Target: a volume per atom of 16.50 Å³ ± 0.90 Å³. Candidates: 9 crystals that contain lanthanum. Method: PBE, SIESTA 5.4.2, one candidate per run. Known mean atomic mass of the candidates:

\begin{tabular}{lrr}
\hline
candidate & structure & mean atomic mass (u) \\
\hline
Ba2LaTaO6 & C2/m & 69 \\
LaSb & rock salt & 130 \\
LaFePtSn2 & I-4m2 & 125 \\
LaIr3SiGe & P6\_3/mmc & 136 \\
LaNbSi2O8 & I-4m2 & 35 \\
La3Ti2N3O4 & I-4m2 & 52 \\
Cs2NaLaCl6 & Fm-3m & 64 \\
CsLaBi & I4/mmm & 160 \\
LaAl2N3 & P-3m1 & 39 \\
\hline
\end{tabular}

For crystals that contain lanthanum, previous results show that the volume per atom is mostly larger where the mean atomic mass is higher. The next candidate is chosen with this in mind.

First to be calculated is LaFePtSn2, with 23.23 Å³. This is too high, so a crystal with a lower mean atomic mass is taken next: Ba2LaTaO6, with 69 u. It gives 16.55 Å³. The crystal sought has thus been found, and the search is complete.